To find a crystal among 14 crystals of space group Pmc2_1 that contain silicon whose formation energy equals −0.80 eV/atom within 0.02 eV/atom, we calculated the formation energy candidate by candidate using PBEsol in Quantum ESPRESSO 7.5. For each candidate, the volume per atom obtained in earlier calculations is given in the table below.

```
candidate   volume per atom (Å³)
PtRuSiGe                   14.59
TiRu2MoSi2                 13.93
PtIrSi2                    14.45
VIrSi2                     13.21
PdPtSi2                    14.70
TiPdSi2                    14.47
ZrPdSi2                    15.98
ZrIrSi2                    15.80
CoPtSiGe                   13.71
WSiC2                      10.92
CoAgSi2                    13.72
Pt2SiGe                    15.51
PdPtSiGe                   15.37
ZrNbSi2                    16.14
```

Since earlier results for crystals of space group Pmc2_1 that contain silicon show that a lower formation energy is mostly found where the volume per atom is larger, the search was directed accordingly. The first candidate, CoAgSi2, gives a formation energy of −0.18 eV/atom. The value exceeds the target, and we therefore selected ZrNbSi2, whose volume per atom of 16.14 Å³ is larger. Its calculation gives −0.82 eV/atom. With agreement within the tolerance, this crystal is the one sought, found after two runs.